Target: Fermi velocity of ZnInNiBi (P3m1) equal to 8.098 ×10⁵ m/s, tolerance 0.006 ×10⁵ m/s. Variable: biaxial strain in the (0001) plane. Method: PBEsol. Program: VASP 6.6.1. Runs are available only at the following settings: 0, +0.5, +1 and +1.5 %.

First run: setting 0 %, result 8.167 ×10⁵ m/s. The initial run, at the outermost available setting, gave a value that is too high. One side of the range is left. +0.5 % is tried next and yields 8.139 ×10⁵ m/s. A straight line through the two most recent results crosses the target at approximately +1.23 %. Calculated at +1 %: 8.098 ×10⁵ m/s. The result agrees with the target of 8.098 ×10⁵ m/s within the tolerance. The search is complete after three runs.

All runs described above are listed below in order of execution.

```
strain (%)  mean Fermi velocity (×10⁵ m/s)
0                                    8.167
0.5                                  8.139
1                                    8.098
```